Question: at which biaxial strain in the (0001) plane does the volume per atom of CoNiMo2Si2 (R-3m) reach 14.108 Å³, within 0.020 Å³? Answered by calculations with PBEsol in VASP. Given: calculations can be carried out at -1, 0, +1 and +2 % and at no intermediate or further setting.

First result, at 0 %, is 14.215 Å³. The value so far is too high. Since stretching a crystal usually gives it more volume, the next setting is -1 %, on the side this indicates. It gives 14.118 Å³. This is within the tolerance, and the search ends.